For Ni2P (P-62m), which share of Ni replaced by Co gives a volume per atom of 10.908 Å³, within 0.020 Å³? Each run is a PBE calculation in VASP. Only the following settings are available: 0, 33.3, 50, 83.3 and 100 %.

A first calculation at 0 % yields 11.196 Å³. The first run used a setting at one end of the range. Its result was too high. Only settings on one side remain. The next run uses 33.3 % and gives 10.912 Å³. At 33.3 % the value is 10.912 Å³. The target is met after two runs.